The aim here is to find the strain along [11-20] under uniaxial stress that gives AlN (wurtzite) a band gap of 4.17 eV, within 0.01 eV. All runs use PBEsol, in VASP 6.6.1. The calculations cover only the settings -2.4, -1.6, -0.8 and 0 %.

The search starts at 0 %. This gives 4.11 eV. The opening run used the extreme setting at one end. Its result was too low. So the search moves inward to -0.8 %. This gives 4.17 eV. This lies close enough to the target of 4.17 eV. The search stops after two runs.